The task is to identify which of 16 crystals of space group Fm-3m that contain fluorine has a lattice parameter a of 7.88 Å, within 0.09 Å. The lattice parameter a is calculated for one candidate at a time with r2SCAN in the unnamed code.

The table below lists the known mean atomic mass for each candidate.

| candidate | mean atomic mass (u) |
|---|---|
| ZrCoF6 | 33 |
| Cs3CoF6 | 57 |
| SrGeF6 | 34 |
| SrMnF6 | 32 |
| MgMnF6 | 24 |
| BaMnF6 | 38 |
| Cs3CeF6 | 65 |
| CaMnF6 | 26 |
| K3MoF6 | 33 |
| Zr3PbO4F6 | 47 |
| Cs2InAgF6 | 60 |
| CaHfF6 | 42 |
| CaTiF6 | 25 |
| ZrCuF6 | 34 |
| CaSiF6 | 23 |
| Cs2SnF6 | 55 |

For crystals of space group Fm-3m that contain fluorine, earlier results indicate that the lattice parameter a is mostly larger where the mean atomic mass is higher. This trend is used to select the next candidate. Starting with Zr3PbO4F6, the calculation yields a lattice parameter a of 10.95 Å. The result lies above the target, so CaSiF6 is taken next because of its lower mean atomic mass of 23 u. It gives 7.87 Å. The search is therefore complete, with this crystal as the result after two runs.